## Target density of ScAl2GaN4 (Cm) via control of biaxial strain in the (010) plane

This search determines the biaxial strain in the (010) plane that brings the density of ScAl2GaN4 (Cm) to 3.856 g/cm³, within 0.006 g/cm³. Calculations use PBEsol and are performed in CP2K 2026.2. Runs are available only at the following settings: 0, +0.8, +1.6 and +2.4 %.

The initial calculation at +1.6 % yields 3.895 g/cm³. As stretching a crystal usually lowers its density, a value that is too high indicates on which side to continue. The next run uses +2.4 % and yields 3.853 g/cm³. This meets the target within the tolerance, which concludes the search.